We screened 9 crystals that contain nitrogen for a density of 6.896 g/cm³, within 0.080 g/cm³, by calculating one candidate at a time with MACE-MPA-0 in MACE.

Each candidate is listed below together with its known mean atomic mass.

\begin{tabular}{lrr}
\hline
candidate & structure & mean atomic mass (u) \\
\hline
Hf2NbC2N & P3m1 & 81 \\
Al2Ga3InN6 & P-4m2 & 38 \\
Mg2BiSbN4 & I-4m2 & 54 \\
Ga6AsN5 & P3m1 & 47 \\
Sc2RuN2O2 & P-6m2 & 36 \\
AlGa2N3 & C2/c & 35 \\
Sc3InN4 & P4/mmm & 38 \\
Zn2SiSnN4 & Pc & 42 \\
ScAl6GaN8 & F-43m & 24 \\
\hline
\end{tabular}

Among crystals that contain nitrogen, a higher mean atomic mass had mostly gone with a higher density in earlier results, and this was used to select the next candidate. First, 11.338 g/cm³ was obtained for Hf2NbC2N. To lower the result, we selected Ga6AsN5, whose mean atomic mass of 47 u was lower, and obtained 5.928 g/cm³. The last two results, joined by a straight line, pointed to a mean atomic mass of about 53 u. Among those left, Mg2BiSbN4 was closest at 54 u, and it gave 6.951 g/cm³. With 6.951 g/cm³, Mg2BiSbN4 satisfied the target, and the search ended after three runs.